Search over 13 films with (11-20) faces. Target electron affinity: 3.4 eV within 0.1 eV. Each candidate is a separate PBEsol calculation in GPAW 26.7.0.

The band gap of each candidate is known from earlier calculations. The table below lists them.

| candidate | crystal structure | film | band gap (eV) |
|---|---|---|---|
| MgTe(11-20) | wurtzite | 16.0 Å | 2.563 |
| Cd2SnTeSe2(11-20) | P3m1 | 8.4 Å | 0.309 |
| GaInSbP(11-20) | P3m1 | 4.2 Å | 1.393 |
| Zn4SeS3(11-20) | P3m1 | 3.8 Å | 2.920 |
| TaNbAg2O6(11-20) | R-3 | 10.9 Å | 1.722 |
| B4PN3(11-20) | P3m1 | 6.7 Å | 0.879 |
| Ba2HF3(11-20) | R3m | 6.6 Å | 3.119 |
| HgTe(11-20) | wurtzite | 11.5 Å | 0.655 |
| GeSnPCl(11-20) | R3m | 5.9 Å | 0.347 |
| Mg2BrCl3(11-20) | P-6m2 | 4.3 Å | 3.662 |
| Al3As2P(11-20) | P3m1 | 5.9 Å | 0.261 |
| MgZn2Te3(11-20) | P3m1 | 6.5 Å | 1.691 |
| KNaZn2P2(11-20) | – | 8 Å, Na at the surface | 1.496 |

Among films with (11-20) faces, a larger band gap mostly goes with a smaller electron affinity. This is known from earlier results. The search uses it to pick candidates.

1. Starting candidate: HgTe(11-20), with 4.3 eV.
2. That is too high. Next comes a crystal with a larger band gap: MgZn2Te3(11-20), at 1.691 eV. It gives 3.7 eV.
3. Drawing a straight line through the last two results gives a band gap of about 2.209 eV. MgTe(11-20), at 2.563 eV, is the nearest candidate left. Its result is 3.3 eV.

With 3.3 eV, MgTe(11-20) meets the target. Three runs were needed.